Which of 12 crystals of three elements has a band gap of 1.701 eV, within 0.100 eV? The band gap is calculated with PBE0 in VASP, one candidate at a time. Prior to these calculations, PBEsol was used to relax the structures. Already known for every candidate is its mean atomic mass, given here.

```
candidate	structure	mean atomic mass (u)
PbTiO3	Amm2	60.61
NbBiO4	Cmmm	60.98
YScO3	P6_3/mmc	36.37
Mg4AsCl5	P-62m	34.94
K3TeF	Pm-3m	52.78
Na2CrO4	Cmcm	23.14
Si2GeN4	Imma	26.40
Al3SbAs2	Imm2	58.76
TiGe2O6	C2	32.12
K5CuSb2	R-3m	62.82
HfWO5	Pmma	63.19
KNbO3	Amm2	36.00
```

The choice is guided by earlier results for crystals of three elements: where the mean atomic mass is higher, the band gap is mostly smaller.

For KNbO3, the first candidate, the band gap is 4.042 eV. With the value too high, PbTiO3 is tried next for its higher mean atomic mass of 60.61 u. Result: 3.753 eV. That is too high, so a crystal with a higher mean atomic mass is next: HfWO5, whose mean atomic mass is 63.19 u. It gives 1.700 eV. With a result matching 1.701 eV, this crystal is the one looked for. It took three runs.